### Candidates among sheets that contain arsenic for a required ionisation energy

Calculations with HSE06@PBE in GPAW 26.7.0 were performed for one candidate at a time, in order to identify among 10 sheets that contain arsenic one whose ionisation energy is 5.100 eV, within 0.100 eV. The structures used had been relaxed beforehand with r2SCAN+D3(BJ).

The following table gives the band gap of the candidates, taken from earlier calculations.

| candidate | form | band gap (eV) |
|---|---|---|
| AsPO4 | single layer | 6.4 |
| As2S3 | single layer | 3.2 |
| GeAsSe | single layer | 2.7 |
| As2Te3 | single layer | 0.9 |
| GeAs | 2 layers | 1.5 |
| As2O3 | 3 layers | 4.8 |
| As2Se3 | 2 layers | 1.2 |
| SbAsO4 | single layer | 5.1 |
| AsPTe3 | 2 layers | 0.7 |
| B2AsN | single layer | 2.2 |

For sheets that contain arsenic, earlier results indicate that the ionisation energy is mostly higher where the band gap is larger. This was taken into account when the candidates were chosen.

1. First, As2S3 was calculated, yielding an ionisation energy of 6.473 eV.
2. This result is too high, so a candidate with a smaller band gap was taken next: GeAs, with a band gap of 1.5 eV. It gave 5.101 eV.

The search was accordingly concluded, this crystal being the one that was looked for.